For HfO2 (P4_2/nmc), we need the share of Hf replaced by Zr at which its Grüneisen parameter comes to 2.431 within 0.010. We find it with PBEsol runs in VASP. Any run has to use one of 0, 25, 50 and 75 %.

We start at 50 % and obtain 2.347. Too low so far. To find the right direction, a second run at 0 % is made, giving 2.491. Drawing a straight line through the last two points puts the target near 21 %. We run the closest available setting, 25 %, and get 2.433. Since this falls within the tolerance, no further run is needed.